**Exercise: setting the ionisation energy of GeSe (single layer) by changing the biaxial strain in its plane**

At which biaxial strain in its plane does the ionisation energy of GeSe (single layer) reach 4.2 eV, within 0.1 eV? We answer this with HSE06@PBE calculations in GPAW. The crystal structures had been relaxed with PBEsol before these calculations. You can only run the calculation at the following settings: -0.8, 0, +0.8 and +1.6 %.

The calculation at 0 % comes out at 4.4 eV. The value lies above the target, and one run alone does not show the direction. So we also calculate at +1.6 % and get 4.7 eV. Fitting a straight line through the last two runs gives about −1.07 % for the target. The next run is therefore at −0.8 %, the nearest available setting, and gives 4.2 eV. The result is within the tolerance, and the search is finished after three runs.